Here the aim is to find, among 14 crystals of space group P2, one with a minimum direct gap of 4.332 eV, within 0.070 eV. The calculations use PBE in Quantum ESPRESSO and cover one candidate at a time. These calculations start from structures relaxed with PBEsol. The table below lists the mean atomic mass of each candidate. These values are already known.

| candidate | mean atomic mass (u) |
|---|---|
| HfSiGeO6 | 41.7 |
| Li6SbAsO8 | 22.9 |
| YScTa2O8 | 52.0 |
| HfSiSnO6 | 46.8 |
| LuScTa2O8 | 59.2 |
| HfSiO4 | 45.1 |
| LaYTaNbO8 | 52.5 |
| LuTa2AlO8 | 57.7 |
| LaLuTa2O8 | 67.0 |
| SiGeSnO6 | 35.0 |
| SnSiO4 | 35.1 |
| Li6NbAsO8 | 21.1 |
| Li6BiAsO8 | 28.3 |
| LuYTa2O8 | 62.8 |

Among crystals of space group P2, the mean atomic mass and the minimum direct gap mostly rise together. So a higher mean atomic mass points to a larger minimum direct gap. This guides the next choice.

The search begins with LaYTaNbO8, which gives 3.797 eV. This falls short of the target. The next crystal, LuYTa2O8, has a higher mean atomic mass of 62.8 u. Its result is 4.474 eV. On a straight line through the last two points, the target lies at a mean atomic mass of about 60.6 u. LuScTa2O8, with 59.2 u, is nearest among those left. Its result is 4.269 eV. The value is close enough to 4.332 eV. This crystal is therefore the answer.